Selection from crystals that contain tin by transverse speed of sound

Calculations with PBEsol in VASP were used to find, among 10 crystals that contain tin, one whose transverse speed of sound is 3.624 km/s, within 0.100 km/s. One candidate was calculated at a time. The following table lists the mean atomic mass of each candidate, as already known:

| candidate | mean atomic mass (u) |
|---|---|
| HfSnS4 (P2_1) | 70.9 |
| WSn2 (P6_222) | 140.4 |
| Sr6SnO8 (Fm-3m) | 51.5 |
| SiSn7 (P-43m) | 107.4 |
| Tl4SnS4 (P-43m) | 118.3 |
| Ca6SiSnO2 (P4/mmm) | 41.9 |
| Si3Sn (P-4m2) | 50.7 |
| SnPb (P4/mmm) | 163.0 |
| CsSnICl2 (P4/mmm) | 89.9 |
| OsSnO (Pmn2_1) | 108.3 |

Earlier results for crystals that contain tin show that those with a higher mean atomic mass mostly have a lower transverse speed of sound, and this was used to guide the choice of candidates.

For Sr6SnO8, the first candidate, the transverse speed of sound came out as 3.307 km/s. Too low, so the search moved to a lower mean atomic mass, choosing Ca6SiSnO2 at 41.9 u. It gave 3.936 km/s. From a straight line through the last two results, a mean atomic mass of about 46.7 u would be needed. Si3Sn, with 50.7 u, is the closest of those left and gave 3.581 km/s. The tolerance is met, so this is the crystal that was being looked for.